Setting the band gap of VO (R-3m) by strain along [0001] under uniaxial stress

Target: a band gap of 2.461 eV for VO (R-3m), to within 0.006 eV, by varying the strain along [0001] under uniaxial stress. Calculations were done with PBEsol+U in VASP. The crystal structures had been relaxed beforehand with PBE. Calculations can only be run at the following settings: -1, -0.5, 0, +0.5 and +1 %.

At +0.5 % the result is 2.473 eV.

The value lies above the target, so a second point at +1 % was calculated to fix the direction. It gives 2.441 eV. The target of 2.461 eV is bracketed by +0.5 % and +1 %, which sit next to each other among the settings. Neither result is within the tolerance. +0.5 % is the nearer, at 2.473 eV, and a straight line between the two reaches the target at about +0.69 %.